At which biaxial strain in the (0001) plane does the volume per atom of TiMoN2 (P6_3/mmc) reach 9.805 Å³? We allow a tolerance of 0.030 Å³ and find the answer with PBEsol calculations in VASP. Before we look for an answer, keep in mind that calculations can only be run at a fixed set of settings, namely -2, -1, 0, +1 and +2 %.

Our first calculation is at 0 %, and the result is 9.635 Å³. The value so far is too low. We know that stretching a crystal usually gives it more volume, so the next setting should lie on the side this points to. We try +2 %, which gives 9.939 Å³.

A straight line through the last two runs reaches the target at about +1.1 %. The nearest setting available is +1 %, and it gives 9.786 Å³. We have reached 9.805 Å³ within the tolerance, and the search ends here.